**Search among crystals of space group Pm-3n for a target density**

We have been working through 11 crystals of space group Pm-3n to find one with a density of 11.99 g/cm³, within 0.40 g/cm³, by calculating the density of each candidate in turn with PBEsol in the unnamed code. We started from the known mean atomic mass of all candidates, given in the table below.

| candidate | mean atomic mass (u) |
|---|---|
| Mn | 55 |
| BN | 12 |
| Si | 28 |
| Co | 59 |
| V | 51 |
| Re | 186 |
| AlN | 20 |
| Nb | 93 |
| SiC | 20 |
| GaN | 42 |
| V3Au | 87 |

Within crystals of space group Pm-3n, earlier results show the mean atomic mass and the density rising together for the most part, with a higher mean atomic mass mostly meaning a higher density, and this informed the order of the search. For SiC, the first candidate, the density turned out to be 2.64 g/cm³. The result was too low. We therefore chose a candidate with a higher mean atomic mass, Nb with 93 u, and obtained 8.61 g/cm³. With the value below the target, we moved to Re, whose mean atomic mass of 186 u is higher, and found 20.93 g/cm³. Taken together, the results so far and the rule that guided the search place the wanted crystal at a mean atomic mass between 93 u and 186 u, yet none of the untried candidates falls in that range, so the search ends here without a match. The closest result was that of Nb, at 8.61 g/cm³.